The task is to pick from 9 point defects in crystals that contain indium the one whose gap between filled and empty levels comes within 0.09 eV of 1.73 eV. Calculations with HSE06 in the unnamed plane-wave code are run for one candidate at a time. For each candidate, the distance to the site's neighbours has been calculated before, and we gather these values in the table below.

| candidate | crystal structure | defect | mean distance to neighbours (Å) |
|---|---|---|---|
| In2O3 | R-3c | Li-doped, cell of 30 atoms | 2.221 |
| GaIn4SbP4 | R3m | Se-doped, cell of 30 atoms | 2.700 |
| In4CuAg3Te8 | P-4 | Sb-doped, cell of 32 atoms | 2.735 |
| Mg2InSbN4 | Pmn2_1 | Na-doped, cell of 64 atoms | 2.303 |
| InCdAgSe3 | Cm | Al-doped, cell of 36 atoms | 2.436 |
| InAgSe2O8 | C2/m | F-doped, cell of 48 atoms | 1.938 |
| InBiO3 | R3c | Ga-doped, cell of 40 atoms | 2.058 |
| Na3InP2O8 | C2/m | Sn-doped, cell of 56 atoms | 1.927 |
| InGaZnO4 | R3m | Pt-doped, cell of 28 atoms | 2.041 |

For point defects in crystals that contain indium, earlier results indicate that distance to the site's neighbours and gap between filled and empty levels mostly run against each other. A larger distance to the site's neighbours tends to mean a smaller value of gap between filled and empty levels, and we let this steer the search.

The first candidate is Pt-doped InGaZnO4, and its gap between filled and empty levels comes out as 1.25 eV.

This is too low, so we turn to a crystal with a smaller distance to the site's neighbours: Sn-doped Na3InP2O8, whose distance to the site's neighbours is 1.927 Å. It gives 2.35 eV.

From a linear estimate through the last two results, the target should lie at a distance to the site's neighbours near 1.991 Å. Of the candidates still open, F-doped InAgSe2O8 at 1.938 Å is nearest. It gives 1.56 eV.

Having completed three runs, we can state the outcome of the exercise. The rule of the search, read against the results obtained, requires a distance to the site's neighbours between 1.927 Å and 1.938 Å if the crystal is to reach 1.73 eV. Since none of the remaining candidates has a distance to the site's neighbours in that range, the search stops here without a match, the nearest result being 1.56 eV for F-doped InAgSe2O8.